Goal: find a crystal among 16 crystals of space group P2_1/m that contain oxygen with a density of 6.44 g/cm³ ± 0.20 g/cm³. Each candidate gets its own PET-MAD-S 1.6 run in UPET.

Known mean atomic mass for all candidates:

| candidate | mean atomic mass (u) |
|---|---|
| BaSeO3 | 53 |
| Rb2AgPO4 | 47 |
| PbSO3 | 57 |
| CsPH2O4 | 29 |
| NaMoO3F | 31 |
| LaHO2 | 43 |
| BaZrAl2O6 | 38 |
| TaNbO5 | 51 |
| SrTiO3 | 37 |
| NaHO | 13 |
| BaTiO3 | 47 |
| KBrO3 | 33 |
| K2HBrO | 35 |
| KClO3 | 25 |
| LaBO3 | 40 |
| PbTiO3 | 61 |

The choice leans on earlier results for crystals of space group P2_1/m that contain oxygen, where a higher mean atomic mass has mostly meant a higher density.

The first run is for KBrO3: 3.02 g/cm³. The result is below the target, so the next candidate should have a higher mean atomic mass. PbTiO3 has 61 u and comes out at 6.57 g/cm³. This result fits, so this crystal is the answer and the search ends.